# Finding the pressure that gives ZrInCu2 (Heusler) the wanted elastic constant C12

For ZrInCu2 (Heusler), we search for the pressure that gives an elastic constant C12 of 127.66 GPa, within 2.00 GPa. Each run uses PBEsol in VASP. We can run the calculations only at 0, 2, 4, 6 and 8 GPa.

Our first run uses 0 GPa and returns 110.50 GPa. Our first run sits at an extreme setting, and its value comes out too low. Only settings on one side remain, so we try 2 GPa next, which gives 119.02 GPa. A straight line through the last two runs reaches the target at about 4.0 GPa. The nearest available setting is 4 GPa, which gives 126.74 GPa. This meets the target of 127.66 GPa within the tolerance, which ends the search after three runs.